Calculations with SevenNet-0 in SevenNet are used to find the share of Sb replaced by P at which Sr5Sb3O12 (P-1) has a density of 5.284 g/cm³. A deviation of up to 0.050 g/cm³ is accepted. The available settings are 0, 33.3, 66.7 and 100 %, and no others can be run.

At 0 %, the first value is 5.606 g/cm³. The first run used a setting at one end of the range, and its result was too high. Only settings on one side of it remain. The next run uses 33.3 % and gives 5.434 g/cm³.

By a linear estimate from the last two runs, the target lies at about 62 %. The next run uses the nearest setting, 66.7 %, and gives 5.310 g/cm³. That meets the target within the tolerance, so the search finishes with three runs.

Below is a summary of all the runs, kept in the order in which they were done.

| share replaced (%) | density (g/cm³) |
|---|---|
| 0 | 5.606 |
| 33.3 | 5.434 |
| 66.7 | 5.310 |